We searched among 15 crystals of space group P6_3/mmc for one with a shear modulus of 242.22 GPa, within 9.00 GPa, calculating the shear modulus of one candidate at a time with PBEsol in GPAW. Each candidate's volume per atom had been calculated earlier. The values were as follows.

```
candidate  volume per atom (Å³)
AlW3C2                     12.3
Ta2Al3Rh                   15.1
Ti3SiC2                    11.8
Na3Sb                      28.8
NaLiS                      17.5
HfC                        14.6
ScInSe3                    26.1
Ti2AlB                     14.8
C                           5.6
WN2                         9.4
CaTe                       38.6
TiBeSi                     12.4
Li3Ag                      16.6
Si                         20.1
TiNb2AlC2                  12.8
```

The choice was guided by earlier results for crystals of space group P6_3/mmc: among them, a larger volume per atom mostly came with a lower shear modulus.

The search started with AlW3C2. Its shear modulus was 108.52 GPa. The last value fell short of the target, so C, with its smaller volume per atom of 5.6 Å³, was calculated next, giving 533.27 GPa. Drawing a straight line through the last two results, we estimated that the target lay at a volume per atom of about 10.2 Å³. The closest remaining candidate was WN2 (9.4 Å³), which gave 240.32 GPa. At 240.32 GPa, the result for WN2 met the target, and three runs had been needed in all.